This search looks for the share of Pd replaced by Rh that brings the volume per atom of Pd8Mo (I4/mmm) to 13.95 Å³ (tolerance 0.04 Å³). Calculations use PBEsol in the unnamed plane-wave code. The available settings are limited to 0, 12.5, 62.5, 87.5 and 100 %, and the answer must be sought among these.

Starting point 100 %, result 13.65 Å³.

First run was at the edge of the available settings, and the value fell short. That leaves only settings on one side to try. Running 62.5 % next: 13.95 Å³. Close enough to 13.95 Å³, so we're done.